Below, 10 films that contain silicon are examined one at a time until one has a minimum direct gap within 0.1 eV of 1.4 eV. Each minimum direct gap is calculated with PBE in VASP. For each candidate, the mean nearest-neighbour distance from earlier calculations is as follows.

| candidate | crystal structure | film | mean nearest-neighbour distance (Å) |
|---|---|---|---|
| Y2Si3N4O3(100) | P-42_1m | 11.5 Å | 1.761 |
| HfSiC2(11-20) | R3m | 9.9 Å | 1.937 |
| MgSiO3(001) | C2/c | 9.9 Å | 1.695 |
| MgSiN2(11-20) | P3m1 | 9.3 Å | 1.775 |
| SiGeO4(100) | P-42_1m | 4.4 Å | 1.681 |
| ZnSiN2(11-20) | R3m | 4.6 Å | 1.754 |
| HfSiO4(100) | I-4m2 | 7.5 Å | 1.808 |
| Si2N2O(010) | Cmc2_1 | 5.5 Å | 1.641 |
| CdSiN2(11-20) | R3m | 9.5 Å | 1.832 |
| CaAl2Si2(11-20) | P-3m1 | 4.2 Å | 2.576 |

Among films that contain silicon, a larger mean nearest-neighbour distance has mostly gone with a smaller minimum direct gap in earlier results. We use this to pick the next candidate.

The first candidate is Si2N2O(010), whose minimum direct gap comes out at 2.7 eV. Since the result exceeds the target, the next choice is CdSiN2(11-20), whose mean nearest-neighbour distance of 1.832 Å is larger. It yields 0.4 eV. From a linear estimate based on the last two results, the target should lie at a mean nearest-neighbour distance of roughly 1.749 Å. We take ZnSiN2(11-20), whose mean nearest-neighbour distance of 1.754 Å is nearest, and get 1.4 eV. So this is the crystal that was looked for, and no further candidates need to be checked.